# Share of Na replaced by Li and the mean nearest-neighbour distance of NaCl (rock salt)

The task is to find the share of Na replaced by Li at which the mean nearest-neighbour distance of NaCl (rock salt) reaches 2.6070 Å, within 0.0100 Å. PBE+D3(BJ) calculations in CP2K 2026.2 provide the answer. The available runs cover 0, 25, 50, 75 and 100 % and no settings in between.

The first run, at 50 %, gives 2.6725 Å. The value exceeds the target. A single run gives no direction, so we try 0 % next and get 2.7912 Å. The straight line through the two latest runs hits the target at about 78 %. We take 75 %, the nearest setting, and obtain 2.6028 Å. That result meets the tolerance, and the search ends after three runs.